We look for the biaxial strain in the (001) plane at which Mg14SnSb (Amm2) has a volume per atom of 23.24 Å³. A result within 0.05 Å³ of this counts as a match. All runs use PBEsol in VASP. Before we look for an answer, keep in mind that calculations can only be run at a fixed set of settings, namely -2.4, -1.2, 0, +1.2 and +2.4 %.

As a starting point we choose +2.4 %, and the calculation gives 23.35 Å³. The value so far is too high. We know that stretching a crystal usually gives it more volume, so the next setting should lie on the side this points to. We try +1.2 %, which gives 23.09 Å³. The search ends without a matching setting. The target of 23.24 Å³ lies between the results for +1.2 % and +2.4 %, which are neighbouring settings, but neither result is within the tolerance. The closer of the two is +2.4 %, with 23.35 Å³. A straight line between the two results would reach the target at about +1.9 %.